## Screening crystals that contain selenium for a target formation energy

The aim is to find which of 13 crystals that contain selenium has a formation energy of -0.54 eV/atom, within 0.03 eV/atom. The formation energy is calculated for one candidate at a time with PBE in the unnamed code. The mean atomic mass is already known for every candidate and is listed below.

| candidate | mean atomic mass (u) |
|---|---|
| CdSnTeSe (R3m) | 109.4 |
| MgZn3Se4 (Pm-3m) | 67.0 |
| WMoSe6 (Cmmm) | 94.2 |
| Mg3ZnCd2Hg2Se8 (Cm) | 87.3 |
| AgSe (zinc blende) | 93.4 |
| Hf2Sn2TeSe2S5 (P1) | 86.7 |
| Na3SbSe3S (R3m) | 57.5 |
| InTl3CdAs4Se (R3m) | 121.9 |
| ZnPb2TeSe2 (Immm) | 127.6 |
| FeAuSeO (P4/nmm) | 86.9 |
| HgPbTeSe (P3m1) | 153.6 |
| SnPb2Se3 (P-3m1) | 128.3 |
| Zn6Te3Se2S (P31m) | 80.4 |

To steer the search, the trend from earlier results for crystals that contain selenium is used. Where the mean atomic mass is higher, the formation energy is mostly higher as well. The search starts with Na3SbSe3S, which gives -0.74 eV/atom. Below target. Next is Zn6Te3Se2S, chosen for its higher mean atomic mass (80.4 u), with the result -0.56 eV/atom. This crystal is the one that was looked for, and the search ends here.